**Matching a wanted longitudinal speed of sound among crystals of three elements**

We search 14 crystals of three elements for a longitudinal speed of sound of 5.8 km/s, allowing a deviation of 0.1 km/s. The calculations, one candidate at a time, use MACE-MPA-0 in MACE 0.3.16. For every candidate the mean nearest-neighbour distance is known from earlier calculations, and the table below summarises these values.

```
candidate	mean nearest-neighbour distance (Å)
TaRuO4 (Cmmm)	2.0139
TiNbRu4 (F-43m)	2.6849
NaBiO3 (R3c)	2.1621
Zr2VN3 (Immm)	2.2026
Ba2SrO3 (Cmcm)	2.6712
Hf2CrN3 (C2/c)	2.1485
NbSi6C7 (R3m)	1.9158
WSiGe (I4mm)	2.6236
Sc3InO6 (R3)	2.0877
Li2LaAl3 (P6/mmm)	2.7953
FeCoNi (I4mm)	2.4899
TaBO4 (I4_1/amd)	1.5750
ZrSnTe (P4/nmm)	3.0062
NiIrGe2 (Pmc2_1)	2.4262
```

We can guide the search with a trend seen in earlier results for crystals of three elements: where the mean nearest-neighbour distance is larger, the longitudinal speed of sound is mostly lower. The calculation for NiIrGe2, our first candidate, yields 4.6 km/s. Too low. A crystal with a smaller mean nearest-neighbour distance should bring us closer, so we try Hf2CrN3 with 2.1485 Å, which gives 5.4 km/s. A straight line through the last two results puts the target at a mean nearest-neighbour distance of about 2.0097 Å. Nearest remaining: TaRuO4 (2.0139 Å), which gives 5.9 km/s. With this result the search is over, because this crystal is the one being sought.